The aim is the biaxial strain in the (0001) plane at which the volume per atom of Al3SbAs2 (P3m1) comes to 24.6 Å³, within 0.1 Å³. The runs use MACE-MPA-0 in MACE 0.3.16. No setting other than -4.5, -3, -1.5 and 0 % can be run.

Starting at -1.5 %, the value is 24.8 Å³. The value so far is too high. Since stretching a crystal usually gives it more volume, the next run uses -3 %, which gives 24.3 Å³. The search ends without a match. The neighbouring settings -3 % and -1.5 % give results on either side of 24.6 Å³, both outside the tolerance. -1.5 % comes closest, with 24.8 Å³. Linear interpolation puts the target at about -2.1 %.